Calculations with MACE-MPA-0 in MACE 0.3.16, one candidate at a time, are used to find which of 13 crystals of space group Fd-3m has an elastic constant C44 of 93.0 GPa, allowing 3.0 GPa. Previous calculations supply the starting point here, namely the formation energy of each candidate:

| candidate | formation energy (eV/atom) |
|---|---|
| Ga2Ge2O7 | -1.68 |
| Ta2Zn2O7 | -2.33 |
| Cd2Sb2O7 | -1.51 |
| Al3Te4 | -0.40 |
| Sn2Sb2O7 | -1.53 |
| Si2Bi2O7 | -2.02 |
| Si3Sb4 | 0.32 |
| Lu2Ge2O7 | -2.82 |
| CsAlS2 | -1.07 |
| Co3Te4 | -0.16 |
| Lu2Hf2O7 | -3.73 |
| Cd2As2O7 | -1.29 |
| RbOs2Se6 | -0.12 |

In earlier calculations on crystals of space group Fd-3m, a higher formation energy has mostly been accompanied by a lower elastic constant C44, which gives the search a sensible direction.

For Sn2Sb2O7, the first crystal tried, the result is 68.7 GPa.

That is too low, so the next candidate should have a lower formation energy: Si2Bi2O7, with -2.02 eV/atom. It gives 82.6 GPa.

Drawing a straight line through the two latest results suggests a formation energy of roughly -2.39 eV/atom. The nearest remaining candidate is Ta2Zn2O7, at -2.33 eV/atom, which yields 61.7 GPa.

Ta2Zn2O7 breaks the rule of thumb by moving away from the target, so more than the formation energy must be at work. The search continues nonetheless. Being too low, the result points towards a lower formation energy, so Lu2Hf2O7 is tried next. Its formation energy is -3.73 eV/atom, and it yields 93.3 GPa.

That is within the tolerance, so this crystal is the one the search was looking for, found after four runs.